### Selecting from crystals of space group Amm2 by density

The question was which of 10 crystals of space group Amm2 came to a density of 6.5 g/cm³, within 0.3 g/cm³. Candidates were calculated one after the other with PBEsol in the unnamed code.

Listed below is the mean atomic mass of each candidate, known in advance.

| candidate | mean atomic mass (u) |
|---|---|
| HfTa3CN3 | 96.9 |
| WMoO5 | 51.4 |
| Mg14GaMo | 31.6 |
| TiW2CN2 | 75.9 |
| Ni3PtSi4 | 60.4 |
| Fe3CoAuPd | 88.3 |
| PbZrO3 | 69.3 |
| Hf2TiNbN2 | 87.6 |
| BaSrRu2O6 | 52.3 |
| Zn3CdS3O | 52.6 |

Earlier results for crystals of space group Amm2 showed that those with a higher mean atomic mass mostly had a higher density. This guided the choice of candidates.

The search began with HfTa3CN3. Result: 14.8 g/cm³. Since the value was too high, the next candidate needed a lower mean atomic mass. WMoO5, at 51.4 u, was run and gave 6.5 g/cm³. That matched the target of 6.5 g/cm³ within the tolerance, and the search among crystals stopped here.